Using GLLB-SC in GPAW 26.7.0, we calculate the minimum direct gap of 13 crystals that contain oxygen in sequence until one reaches 8.6 eV within 0.3 eV. The crystal structures were relaxed beforehand with PBE. The following table gives the known mean atomic mass of every candidate.

```
candidate	structure	mean atomic mass (u)
Mg2ZnO3	P-6m2	27.0
TaAlO4	Pbcn	45.3
YHO2	Pmn2_1	30.5
MgSiO3	R-3	20.1
KTaSO2	P4/mmm	56.8
NaLiTaNbO6	R3	40.0
Li2TaPO6	P4/m	32.2
YInSiGeO7	P1	37.9
Li2TaAsO6	R3	36.6
ZnIn2O4	spinel	51.3
Li6Hf2O7	C2/c	34.0
SiO2	I-42d	20.0
LiTaO3	R3c	47.2
```

The choice of the next candidate follows a trend seen in earlier results for crystals that contain oxygen: a higher mean atomic mass mostly accompanies a smaller minimum direct gap.

1. For TaAlO4, the first candidate, the minimum direct gap comes out as 5.9 eV.
2. The value is too low. Next comes Li6Hf2O7, with a lower mean atomic mass of 34.0 u, giving 7.8 eV.
3. A straight line through the last two results puts the target at a mean atomic mass of about 29.2 u. Of the remaining candidates, YHO2 comes nearest (30.5 u) and gives 8.6 eV.

No further candidates need to be examined, since this crystal meets the tolerance.